I have 12 crystals of space group P6_3/mmc to choose from and want one with a volume per atom of 24.0 Å³, within 0.6 Å³. The volume per atom is calculated with BLYP+D3(BJ) in VASP 6.6.1, candidate by candidate. The table below gives the mean atomic mass of each candidate, which is known in advance.

```
candidate  mean atomic mass (u)
C                            12
SrO                          52
Rb                           85
ScTe                         86
Fe2Ge                        61
Mg                           24
Ge                           73
BN                           12
Rh                          103
MgO                          20
Al                           27
Cu                           64
```

Within crystals of space group P6_3/mmc, the earlier data show that a higher mean atomic mass usually means a larger volume per atom. This guides which crystal I look at next.

1. I start with Mg, whose volume per atom comes out as 20.6 Å³.
2. To bring the value up, I go to a crystal with a higher mean atomic mass: SrO (52 u). It gives 20.3 Å³.
3. The rule of thumb fails for SrO: its result lies further from the target. So the mean atomic mass is only part of the picture, and I keep searching. To bring the value up, I go to a crystal with a higher mean atomic mass: Fe2Ge (61 u). It gives 12.0 Å³.
4. Contrary to the rule of thumb, Fe2Ge takes the value further from the target. Evidently the mean atomic mass does not decide everything, and I continue. Since the value is too low, I choose a crystal with a higher mean atomic mass, namely Rb at 85 u. Its result is 84.0 Å³.
5. From the last two results, a straight line suggests a mean atomic mass near 65 u. I take Cu, the nearest of those left at 64 u, and obtain 11.2 Å³.
6. The linear estimate from the last two results is a mean atomic mass of about 68 u. Among the remaining crystals, Ge with 73 u is nearest, and its result is 23.6 Å³.

This crystal meets the requirement, so no further candidates need to be checked.